### Strain along [1-100] under uniaxial stress as a route to a target minimum direct gap in ZnSnO3 (R3c)

The question is at which strain along [1-100] under uniaxial stress the minimum direct gap of ZnSnO3 (R3c) reaches 3.050 eV, within 0.010 eV. Calculations with GLLB-SC in GPAW 26.7.0 answer it. Geometries come from a separate, earlier relaxation with r2SCAN. Calculations are available only at 0, +1.5, +3 and +4.5 %, so the answer must be chosen from these settings.

A first calculation at 0 % yields 3.219 eV.
The value from the first run, made at a limiting setting, exceeds the target. The search therefore continues on the only side left, where +3 % gives 3.049 eV.
This meets the target of 3.050 eV within the tolerance, and no further runs are needed.
An interpolation between runs gives about +2.98 % as the setting for exactly 3.050 eV.